Matching a required band gap within a set of crystals that contain sulfur

The task: among 13 crystals that contain sulfur, find one with a band gap of 2.55 eV, give or take 0.09 eV. Each candidate is calculated separately with PBE+D3(BJ), using SIESTA. The table below gives the mean atomic mass of each candidate, which is known beforehand.

| candidate | mean atomic mass (u) |
|---|---|
| ZnIn4HgS8 (F-43m) | 70 |
| BaS (rock salt) | 85 |
| Zn3Hg3Te2Se3S (P31m) | 110 |
| GaS (P-6m2) | 51 |
| K2S (antifluorite) | 37 |
| BaS2 (Cmcm) | 67 |
| CdHg5S6 (Pm) | 109 |
| Zn2SeS (P3m1) | 60 |
| Bi2Sb2Te5S (C2/m) | 133 |
| Zn7Se6S (Imm2) | 69 |
| Al3GaIn4Se4S4 (Pm) | 66 |
| MgZnCd2S2O2 (Amm2) | 51 |
| CdHgS2 (P3m1) | 94 |

For crystals that contain sulfur, earlier results show the mean atomic mass and the band gap mostly moving in opposite directions, so a higher mean atomic mass suggests a smaller band gap. That guides our choice. Our first calculation is for GaS, and it gives a band gap of 1.58 eV. Since the result is too low, K2S comes next. Its mean atomic mass of 37 u is lower. The calculation gives 2.57 eV. The result is close enough, so the search can stop here with this crystal.